Calculations with r2SCAN in the unnamed plane-wave code were used to find the pressure that brings the basal-plane product of resistivity and mean free path of MoP (WC type) to 13.07 ×10⁻¹⁶ Ω m² within 0.01 ×10⁻¹⁶ Ω m². Within this data set, the setting takes the values 0, 2, 4 and 6 GPa only.

The search starts at 4 GPa, with a result of 12.92 ×10⁻¹⁶ Ω m². Too low. With only one run, the direction is unknown, so 2 GPa was tried next. The result is 13.01 ×10⁻¹⁶ Ω m². Drawing a straight line through the last two points places the target at about 0.7 GPa. The run at 0 GPa, the nearest available setting, gives 13.06 ×10⁻¹⁶ Ω m². This is within the tolerance, and the search ends after three runs.